For YSc5N6 (C2/m), the share of Sc replaced by Al giving a formation energy of -1.950 eV/atom (within 0.040 eV/atom) is determined by a series of PET-MAD-S 1.6 runs in UPET. No settings other than 0, 20, 60, 80 and 100 % were considered in the runs.

The search is started at 80 %, which gives -1.484 eV/atom.

With the value too high and only one run available, the direction is unknown. A second run is therefore made at 20 %, giving -1.950 eV/atom. The target is thus met within the tolerance after two runs.